This entry records a search among 12 films with (100) faces that contain silicon for one with a work function of 3.371 eV, within 0.060 eV. Candidates are calculated one after another with PBE, using Quantum ESPRESSO 7.5.

Earlier calculations give the following mean nearest-neighbour distance for the candidates:

| candidate | crystal structure | film | mean nearest-neighbour distance (Å) |
|---|---|---|---|
| LaAu2Si2(100) | I4/mmm | 6.6 Å | 2.63 |
| CoNiSiGe(100) | P2_1 | 9.1 Å | 2.34 |
| TiSi(100) | Cmmm | 3.7 Å | 2.68 |
| Pt2SiGe(100) | – | 8 Å, Ge at the surface | 2.47 |
| V2CoRuSi2(100) | Pmn2_1 | 3.7 Å | 2.33 |
| TiPtSi2(100) | Pmn2_1 | 5.4 Å | 2.48 |
| CaMnSi(100) | P4/nmm | 9.8 Å | 2.55 |
| Ti2SiGe(100) | C2/m | 6.6 Å | 2.63 |
| NiSi(100) | Pnma | 7.8 Å | 2.28 |
| La2AlPtSi2(100) | Imm2 | 4.3 Å | 2.65 |
| MnCoSi(100) | Pnma | 8.6 Å | 2.31 |
| TiNiSi(100) | Pnma | 6.2 Å | 2.36 |

The choice is guided by earlier results for films with (100) faces that contain silicon: in these, the work function is mostly smaller where the mean nearest-neighbour distance is larger.

1. First, La2AlPtSi2(100) is calculated: 2.826 eV.
2. Since this lies below the target, the next candidate is CaMnSi(100), with a smaller mean nearest-neighbour distance of 2.55 Å. It gives 3.409 eV.

That matches the target of 3.371 eV, and the search stops after two runs.